Which of the crystals with the rock-salt structure meets the minimum direct gap requirement

Among 15 crystals with the rock-salt structure, the task is to find one with a minimum direct gap of 4.59 eV, within 0.20 eV. The minimum direct gap is calculated with r2SCAN in GPAW, one candidate at a time. All calculations used structures that had been relaxed beforehand with PBEsol.

Below is a table of the candidates and their known mean atomic mass.

| candidate | mean atomic mass (u) |
|---|---|
| LuN | 94.49 |
| PbS | 119.63 |
| CsI | 129.91 |
| MgSe | 51.64 |
| RbCl | 60.46 |
| MgO | 20.15 |
| RbF | 52.23 |
| NaCl | 29.22 |
| NaF | 20.99 |
| NaH | 12.00 |
| CaS | 36.07 |
| NaI | 74.95 |
| PbSe | 143.09 |
| NaBr | 51.45 |
| ScN | 29.48 |

Earlier results for crystals with the rock-salt structure show that those with a higher mean atomic mass mostly have a smaller minimum direct gap. This guides the choice of candidates.

We start with RbCl, which gives 5.66 eV. The result is above the target. We therefore move to a crystal with a higher mean atomic mass, namely NaI (74.95 u), which gives 4.54 eV. The result lies within the tolerance, which makes this the crystal the search set out to find.